We search 12 crystals that contain gallium for a formation energy of -1.6836 eV/atom, within 0.0500 eV/atom, running PBE in VASP 6.6.1 on a single candidate at each step. For each candidate, earlier calculations supply the volume per atom, shown in the table that follows.

| candidate | structure | volume per atom (Å³) |
|---|---|---|
| GaInBiI | P6_3mc | 37.9 |
| AlGaIn2O6 | P-6m2 | 11.6 |
| AlGa6InAs8 | Pm | 24.4 |
| Ga3InN4 | P-43m | 12.8 |
| Sc7GaN8 | P2/m | 11.3 |
| Al2Ga2InAsP4 | Cm | 22.4 |
| AlGaInP3 | Imm2 | 22.6 |
| Al2Ga2AsN3 | P3m1 | 13.8 |
| Al3GaP2N2 | Cmc2_1 | 15.3 |
| LiGa2Pt | Heusler | 14.7 |
| Sc5GaN6 | Cm | 13.3 |
| ZrGa3Ir4 | Im-3m | 15.3 |

The search draws on earlier results for crystals that contain gallium, which show that a larger volume per atom mostly comes with a higher formation energy. First, we calculate ZrGa3Ir4 and obtain -0.4795 eV/atom. To bring the result down toward the target, we choose a smaller volume per atom: Sc7GaN8 with 11.3 Å³, giving -1.6534 eV/atom. With this result, the crystal matches the target, and the search finishes.